A target shear modulus among crystals of two elements

Using PET-OMat-S in UPET, we calculate the shear modulus of 8 crystals of two elements one at a time until one lies within 4.0 GPa of 84.0 GPa.

Earlier calculations give the mean nearest-neighbour distance for every candidate. These values are collected in the following table.

| candidate | structure | mean nearest-neighbour distance (Å) |
|---|---|---|
| TiMo6 | C2/m | 2.7110 |
| Mo3Si | Pm-3n | 2.5243 |
| Ni5Pd | C2/m | 2.4790 |
| OsO3 | ReO3 type | 1.8862 |
| Ti3Ge | Pm-3n | 2.5972 |
| CaLa5 | C2/m | 3.6966 |
| NbGa12 | Im-3 | 2.8270 |
| Ti2Ni | antifluorite | 2.5309 |

Within crystals of two elements, earlier results show that the shear modulus is mostly lower when the mean nearest-neighbour distance is larger. Candidates are chosen with this in mind. First we calculate Ti2Ni: the shear modulus is 10.5 GPa. Since the value is below the target, the next choice is Ni5Pd, whose mean nearest-neighbour distance is smaller at 2.4790 Å. The result is 83.4 GPa. The result matches the target of 84.0 GPa, so this is the crystal sought. The search ends after two runs.